The question was what thickness of a film with (110) faces brings the band gap of Na2Se (antifluorite) to 2.90 eV, give or take 0.01 eV. I searched for the answer with HSE06@PBE in GPAW. The crystal structures I started from were relaxed with r2SCAN. Of all the settings, only 4.8, 9.7, 14.5 and 19.3 Å are open to me for runs.

My first run, at 14.5 Å, gave 2.85 eV. The value was below the target. Since a single run doesn't show the direction, I made a second one at 19.3 Å, which gave 2.83 eV. The last step went the wrong way, so I tried 9.7 Å on the other side. It gave 2.90 eV. Close enough to the target, so I stopped here.